To find which of 11 crystals of space group Cm that contain selenium reached a band gap of 0.433 eV, within 0.040 eV, candidates were calculated singly with PBE in Quantum ESPRESSO.

Earlier calculations had already given the formation energy of each candidate, as listed below.

```
candidate       formation energy (eV/atom)
Mg2Cd2TeSe3                         -0.853
Cd6Te3Se2S                          -0.513
MnHg5Te4Se2                         -0.173
Ge6SnTe6Se                          -0.132
Cd6SnTe6Se                          -0.317
Cd4Se3S                             -0.619
ZnCd3Te2Se2                         -0.537
Cd5Te3Se2                           -0.510
Mg3Zn2Cd3Se3S5                      -0.922
Hg5Te3Se2                           -0.162
Zn5Te3Se2                           -0.542
```

Among crystals of space group Cm that contain selenium, a higher formation energy had mostly gone together with a smaller band gap in earlier results. The search made use of this.

First came Cd6SnTe6Se, and its band gap turned out to be 0.000 eV. Too low, and the search moved to a lower formation energy, choosing Zn5Te3Se2 (-0.542 eV/atom), which gave 0.871 eV. Joining the last two results with a straight line suggested a formation energy near -0.429 eV/atom. Cd5Te3Se2, at -0.510 eV/atom, was the nearest remaining choice and gave 0.381 eV. That was too low, so the next candidate had a lower formation energy: ZnCd3Te2Se2, with -0.537 eV/atom. It gave 0.400 eV. This was the crystal in question, since its value lay within the tolerance of the target.